At which biaxial strain in the (0001) plane does the volume per atom of InN (wurtzite) reach 15.62 Å³, within 0.03 Å³? We answer this with PBEsol calculations in Quantum ESPRESSO 7.5. Only the settings -1.2, 0, +1.2 and +2.4 % can be used.

The search begins at 0 %, which gives 15.40 Å³. The value so far is too low. Since stretching a crystal usually gives it more volume, the next setting is +2.4 %. It gives 15.82 Å³. A straight line through the last two runs reaches the target at about +1.3 %. The nearest available setting is +1.2 %. It gives 15.61 Å³. The result meets the target of 15.62 Å³ within the tolerance. The search ends after three runs.

The following table gives every run in sequence.

\begin{tabular}{lr}
\hline
strain (\%) & volume per atom (Å³) \\
\hline
0 & 15.40 \\
2.4 & 15.82 \\
1.2 & 15.61 \\
\hline
\end{tabular}